Solving for the strain along [11-20] under uniaxial stress at which Mg2ZrTiS6 (R3) reaches a target volume per atom

At which strain along [11-20] under uniaxial stress does the volume per atom of Mg2ZrTiS6 (R3) come to 19.59 Å³, within 0.01 Å³? We answer this with PET-OMAD-S calculations in UPET 0.3.1. We can run the calculation at -3, -2, -1 and 0 %, and at no other setting.

The search begins at 0 %. This gives 19.65 Å³. The value so far is too high. We know that stretching a crystal usually gives it more volume. The next setting is therefore −2 %. It gives 19.52 Å³. The linear estimate from the last two runs is about −0.9 %. We run the nearest setting, −1 %. The result is 19.59 Å³. The target of 19.59 Å³ is met within the tolerance. The search stops here.